A target band gap among crystals that contain arsenic

Among 9 crystals that contain arsenic, we search for one whose band gap is 1.2 eV within 0.1 eV. The candidates are calculated one by one with PBE+D3(BJ)+SOC, using GPAW. We took the structures as relaxed with PBE and did not relax them again.

Each candidate's mean atomic mass is already available and is shown in the table.

| candidate | structure | mean atomic mass (u) |
|---|---|---|
| Al2AsP | P-4m2 | 40 |
| Au8SbAs3 | Amm2 | 160 |
| Ga2AsP | R3m | 61 |
| AlAs | zinc blende | 51 |
| In2AsP | P-4m2 | 84 |
| Ga2AsP | P-4m2 | 61 |
| Cu8SbAs3 | Amm2 | 71 |
| AlGa2SbAs2 | I-4m2 | 73 |
| Al4SbAsP2 | Pmm2 | 46 |

In crystals that contain arsenic, as earlier results show, the band gap mostly decreases as the mean atomic mass becomes higher. This served as our guide in the search.

For In2AsP, the first candidate, the calculated band gap is 0.0 eV. The result is below the target. We therefore pick Al2AsP, whose mean atomic mass is lower at 40 u, and obtain 1.2 eV. This crystal is the one the search was after. Finding it took two runs in total.